## Tuning the minimum direct gap of BaTiO3 (P6_3/mmc) by strain along [1-100] under uniaxial stress

The aim is to find the strain along [1-100] under uniaxial stress at which the minimum direct gap of BaTiO3 (P6_3/mmc) reaches 1.842 eV, within 0.004 eV. This is determined by calculations with PBE in the unnamed plane-wave code. The setting can take only the values -2, -1, 0, +1 and +2 %, and no others are available for calculation.

The initial run is made at 0 % and gives 1.833 eV.

With the value too low and the trend unknown, the next run is placed at -1 %, giving 1.854 eV.

Between the adjacent settings -1 % and 0 % the calculated value passes the target of 1.842 eV, but neither result is within the tolerance. Interpolating linearly gives an estimated setting of about -0.4 %. The closest result obtained is that for 0 %, 1.833 eV.